Task: find which of 11 crystals of space group Amm2 that contain ruthenium has a Young's modulus of 168 GPa, within 10 GPa. Young's modulus is calculated one candidate at a time with PET-OMat-S in UPET.

Earlier calculations give the formation energy for each candidate:

| candidate | formation energy (eV/atom) |
|---|---|
| Al3CoCuRu | -0.52 |
| RhRu11 | 0.00 |
| Al5CoNiPt2Ru | -0.79 |
| Al3NiCuRu | -0.55 |
| Al5CoPt3Ru | -0.85 |
| TiNbAl3PtRu4 | -0.69 |
| IrRu5WMo | -0.15 |
| CoRu7 | 0.05 |
| Ni3Ru7 | 0.07 |
| TiNbAl3NiRu4 | -0.60 |
| Al5CoNi3Ru | -0.65 |

Among crystals of space group Amm2 that contain ruthenium, a higher formation energy has mostly gone with a higher Young's modulus in earlier results. The search uses this to choose candidates.

IrRu5WMo is calculated first and gives 359 GPa. To bring the value down, TiNbAl3PtRu4 (formation energy -0.69 eV/atom, so lower) is tried: 249 GPa. The value is too high. Al5CoPt3Ru, whose formation energy is lower at -0.85 eV/atom, gives 162 GPa. With this result inside the tolerance, this crystal is the answer. The search ends.